## A crystal with the wanted ionisation energy among films with (001) faces

The question is which of 11 films with (001) faces has an ionisation energy of 6.58 eV, within 0.09 eV. I calculate the ionisation energy with LDA in SIESTA, one candidate at a time. The mean nearest-neighbour distance of each candidate is known from earlier calculations and appears in the table below.

<table>
<tr><th>candidate</th><th>crystal structure</th><th>film</th><th>mean nearest-neighbour distance (Å)</th></tr>
<tr><td>LiF(001)</td><td>–</td><td>10 Å, Li at the surface</td><td>1.944</td></tr>
<tr><td>MgGeO3(001)</td><td>Pnma</td><td>9.9 Å</td><td>1.902</td></tr>
<tr><td>Mg2ZnCdO4(001)</td><td>–</td><td>12 Å, Cd at the surface</td><td>2.091</td></tr>
<tr><td>SnO2(001)</td><td>rutile</td><td>8.0 Å</td><td>2.015</td></tr>
<tr><td>NbInO4(001)</td><td>P2/c</td><td>10.3 Å</td><td>1.929</td></tr>
<tr><td>Li3Ag2F5(001)</td><td>–</td><td>10 Å, Ag at the surface</td><td>2.011</td></tr>
<tr><td>Zn3Hg2F10(001)</td><td>–</td><td>8 Å, Hg at the surface</td><td>1.998</td></tr>
<tr><td>K2Na3Cl5(001)</td><td>–</td><td>14 Å, K at the surface</td><td>2.754</td></tr>
<tr><td>CaSO4(001)</td><td>Cmcm</td><td>10.5 Å</td><td>1.621</td></tr>
<tr><td>MgZnO2(001)</td><td>–</td><td>12 Å, Zn at the surface</td><td>2.043</td></tr>
<tr><td>AgCl(001)</td><td>–</td><td>8 Å, Ag at the surface</td><td>2.659</td></tr>
</table>

Earlier results for films with (001) faces show that those with a larger mean nearest-neighbour distance mostly have a lower ionisation energy, and I use that to guide the choice. For MgZnO2(001), the first candidate, the ionisation energy comes out at 5.73 eV. The value is too low. Next is CaSO4(001), with a smaller mean nearest-neighbour distance of 1.621 Å, and it gives 7.18 eV. From the last two results, a straight line gives about 1.796 Å for the mean nearest-neighbour distance. I take MgGeO3(001) (1.902 Å), the nearest candidate left, and get 6.98 eV. The value is too high. Next is SnO2(001), with a larger mean nearest-neighbour distance of 2.015 Å, and it gives 6.60 eV. This meets the target 6.58 eV within the tolerance, and the search ends with this crystal.